Biaxial strain in the (0001) plane and the Fermi velocity of Mo2N (R-3m)

We seek the biaxial strain in the (0001) plane at which Mo2N (R-3m) has a Fermi velocity of 4.144 ×10⁵ m/s, within 0.006 ×10⁵ m/s. The answer comes from PBEsol calculations in SIESTA 5.4.2. Before these calculations, the structures were relaxed with a different method, PBE. We can compute results at -2.25, -1.5, -0.75 and 0 %, and at no other setting.

At 0 %, the first run yields 4.018 ×10⁵ m/s. The search started from an extreme setting. That run gave a value that was too low. All remaining settings therefore lie on one side. The next choice was -0.75 %, which gave 4.058 ×10⁵ m/s. A straight line through the last two runs reaches the target at about -2.36 %. The nearest available setting is -2.25 %. It gives 4.148 ×10⁵ m/s. This matches the target within the tolerance, so the search ends after three runs.